Value of biaxial strain in the (001) plane giving a required minimum direct gap for Si5GeN8 (Pm)

The minimum direct gap of Si5GeN8 (Pm) is to reach 4.01 eV, within 0.02 eV, by choice of the biaxial strain in the (001) plane. Runs use PBEsol in VASP. Runs are possible only at the following settings: 0, +0.75, +1.5 and +2.25 %.

A first run at 0 % yields 4.15 eV. Run one, at the limit of the range, gave too high a value, which leaves the settings on one side. Of these, +1.5 % is next and yields 3.98 eV. Between 0 % and +1.5 % the target is crossed. The run at +0.75 % gives 4.07 eV. No available setting gives 4.01 eV within the tolerance. It falls between the results for +0.75 % and +1.5 %, and the closer of these is +1.5 %, with 3.98 eV. Linear interpolation suggests about +1.25 %.